This section finds the biaxial strain in the (010) plane at which the strain normal to the plane of Zr3HfN4 (Cmmm) comes to 0.342 %, within 0.070 %, using calculations with PET-OMat-S in UPET 0.3.1. Calculations are available only at -1.6, -0.8, +0.8 and +1.6 %.

The search begins at +0.8 %, which gives -0.358 %.

So far the value is too low. It is known that a crystal that is stretched in a plane usually gets thinner across it, and this points to -0.8 % as the next setting. The calculation there gives 0.381 %.

Since the value is now within the tolerance, no further runs are needed. The search took two runs in all.